# Selecting among crystals of space group Imma that contain oxygen by band gap

Which of 8 crystals of space group Imma that contain oxygen has a band gap of 1.043 eV, within 0.080 eV? To answer this, the band gap is calculated for one candidate at a time with LDA in VASP 6.6.1. Earlier calculations provide the volume per atom of every candidate, as listed in the following table.

```
candidate,volume per atom (Å³)
MgGe2O4,11.22
AlAgH2CO5,9.46
MgZnO2,9.23
BaPbO3,15.43
Mg2PtO4,10.76
RbVNiO6,12.10
MgCdPbO4,12.92
MgSn2O4,13.41
```

Among crystals of space group Imma that contain oxygen, a larger volume per atom has mostly gone with a smaller band gap in earlier results, and the choice of candidates is guided by this.

Beginning with AlAgH2CO5, the result is 2.425 eV. The result is above the target, which points to a crystal with a larger volume per atom. RbVNiO6, whose volume per atom is 12.10 Å³, gives 0.000 eV. A linear estimate based on the last two results puts the required volume per atom at about 10.96 Å³. The nearest candidate left is Mg2PtO4, with 10.76 Å³, and the calculation gives 1.022 eV. Being within the tolerance, this crystal satisfies the search, and no further candidates are examined.